This memo sets out a search for the biaxial strain in the (010) plane giving AlGa2P3 (C222) a strain normal to the plane of 2.9 % within 0.3 %, using GFN1-xTB calculations in tblite. Calculations can only be run at the following settings: -3, -1.5, +1.5 and +3 %.

The first run, at +1.5 %, gives -1.5 %. It is known that a crystal that is stretched in a plane usually gets thinner across it. As the present value is too low, the next run uses -3 %, which returns 2.9 %. The result is within tolerance of the target of 2.9 %, and the search closes here.